Crystals that contain magnesium: looking for a suitable minimum direct gap

The question was which of 13 crystals that contain magnesium has a minimum direct gap of 3.13 eV, to within 0.10 eV. I calculated the minimum direct gap for one candidate at a time with PBEsol in FLEUR MaX-R8.1. These calculations start from structures relaxed earlier with PBE. The table below lists each candidate together with its mean atomic mass, known beforehand.

| candidate | structure | mean atomic mass (u) |
|---|---|---|
| MgCdS2 | R3m | 50 |
| MgCdTe2 | Cm | 98 |
| SrMg2N2 | P-3m1 | 33 |
| MgBe3O4 | P3m1 | 14 |
| MgZn3O4 | P3m1 | 36 |
| Mg3ZnO4 | R-3m | 25 |
| Ba2MgBr6 | P-3m1 | 86 |
| MgZnO2 | R-3m | 30 |
| MgZnSe2 | R-3m | 62 |
| Mg3ZnO4 | P3m1 | 25 |
| MgH2 | Pbcn | 9 |
| Mg3HgSeS3 | P3m1 | 56 |
| MgZnS2 | R-3m | 38 |

I chose candidates with one trend in mind: in earlier results for crystals that contain magnesium, those with a higher mean atomic mass tend to have a smaller minimum direct gap.

First up was MgZnS2, at 1.38 eV.

That is too low, so the next candidate had a lower mean atomic mass: MgBe3O4, at 14 u. It gave 4.57 eV.

Too high, so I moved to a crystal with a higher mean atomic mass, namely MgZn3O4 (36 u), which gave 1.07 eV.

Too low, so I moved to a crystal with a lower mean atomic mass, namely Mg3ZnO4 (R-3m) (25 u), which gave 3.07 eV.

This crystal fits the target, so no further candidates needed checking.